Among 12 point defects in crystals that contain boron, a crystal with a change in volume per atom of 1.73 % within 0.20 % is sought. The candidates are calculated one after another with r2SCAN+SOC in the unnamed plane-wave code. As a starting point, the distance to the site's neighbours of each candidate, as determined in earlier calculations, is shown below.

```json
[
  {"candidate": "W2B", "crystal structure": "I4/mcm", "defect": "Re-doped, cell of 24 atoms", "mean distance to neighbours (Å)": 2.75},
  {"candidate": "Mo5B6", "crystal structure": "Cmmm", "defect": "10% V", "mean distance to neighbours (Å)": 2.32},
  {"candidate": "HfB2", "crystal structure": "P6/mmm", "defect": "Zr-doped, cell of 24 atoms", "mean distance to neighbours (Å)": 2.52},
  {"candidate": "VB2", "crystal structure": "P6/mmm", "defect": "W-doped, cell of 24 atoms", "mean distance to neighbours (Å)": 2.33},
  {"candidate": "Ta5B6", "crystal structure": "Cmmm", "defect": "16.7% N", "mean distance to neighbours (Å)": 2.14},
  {"candidate": "ZrB2", "crystal structure": "P6/mmm", "defect": "W-doped, cell of 24 atoms", "mean distance to neighbours (Å)": 2.50},
  {"candidate": "VMoB4", "crystal structure": "Pmmm", "defect": "W-doped, cell of 24 atoms", "mean distance to neighbours (Å)": 2.37},
  {"candidate": "ReB2", "crystal structure": "P6_3/mmc", "defect": "Fe-doped, cell of 24 atoms", "mean distance to neighbours (Å)": 2.20},
  {"candidate": "YB4", "crystal structure": "P4/mbm", "defect": "Sc-doped, cell of 40 atoms", "mean distance to neighbours (Å)": 2.80},
  {"candidate": "WB2", "crystal structure": "P6_3/mmc", "defect": "3.12% Ga", "mean distance to neighbours (Å)": 1.91},
  {"candidate": "NbB2", "crystal structure": "P6/mmm", "defect": "V-doped, cell of 54 atoms", "mean distance to neighbours (Å)": 2.41},
  {"candidate": "BN", "crystal structure": "wurtzite", "defect": "As-doped, cell of 72 atoms", "mean distance to neighbours (Å)": 1.91}
]
```

Earlier results indicate that, within point defects in crystals that contain boron, the change in volume per atom mostly falls as the distance to the site's neighbours rises: those with a larger distance to the site's neighbours have a smaller change in volume per atom. The search was directed on this basis.

The first candidate is Zr-doped HfB2, for which a change in volume per atom of 0.53 % is obtained. This result is too low, so a crystal with a smaller distance to the site's neighbours is taken next: W-doped VB2, with a distance to the site's neighbours of 2.33 Å. It gives 1.75 %. This crystal is therefore the one that was sought, and the search was concluded after two runs.